## Finding the biaxial strain in the (0001) plane that gives Na2WSnO6 (R-3) a target minimum direct gap

This search asks at which biaxial strain in the (0001) plane the minimum direct gap of Na2WSnO6 (R-3) reaches 5.009 eV, within 0.010 eV. HSE06@PBE calculations in GPAW answer it. Before these calculations, we relax all crystal structures with PBEsol. Runs exist only at the following settings: -1.5, -0.75, 0, +0.75 and +1.5 %.

A first run at 0 % returns 4.888 eV.
That is too low, and one run does not show which way to go, so a second run follows at +0.75 %. It gives 4.818 eV.
The last two runs, joined by a straight line, point to about -1.30 %. The closest available setting, -1.5 %, gives 5.007 eV.
This value falls within the tolerance of the target, so the search ends here after three runs.